## Finding the share of S replaced by Se that gives Mg2GaAgS4 (Pmn2_1) a target Poisson's ratio

We ask at which share of S replaced by Se the Poisson's ratio of Mg2GaAgS4 (Pmn2_1) reaches 0.3435, within 0.0007. We answer this with PET-MAD-S 1.6 calculations in UPET 0.3.1. Calculations are available only at 37.5, 50, 87.5 and 100 %.

At 100 %, the first calculation yields 0.3420. At the edge of the available range, the first setting gives a value below the target. The search is thus restricted to one side. Setting 50 % is tried next and yields 0.3478.

A linear estimate places the target near 87 %. The closest available setting is 87.5 %. The run gives 0.3456. The closest result, 0.3420, comes from 100 %. It still lies outside the tolerance. The target of 0.3435 lies between the results of the neighbouring settings 87.5 % and 100 %. A linear interpolation between them gives about 95 %. No setting therefore satisfies the target.